This section looks for the strain along [0001] under uniaxial stress that gives LaYAl2O6 (R32) a volume per atom of 10.555 Å³, allowing a tolerance of 0.007 Å³. The calculations were carried out with SevenNet-l3i5+D3(BJ) in SevenNet. It should be said that runs could only be carried out at -1, -0.5, 0, +0.5 and +1 %, and no intermediate settings were considered.

The search began with a run at 0 %, giving 10.593 Å³. It is known that stretching a crystal usually gives it more volume. As the result up to this point was too high, this pointed towards -1 %, which gave 10.527 Å³. A linear estimate from the last two runs puts the target at roughly -0.58 %, so the next run was at -0.5 %, the closest setting available. It gives 10.560 Å³. This lies close enough to the target of 10.555 Å³, and the search was therefore stopped after three runs.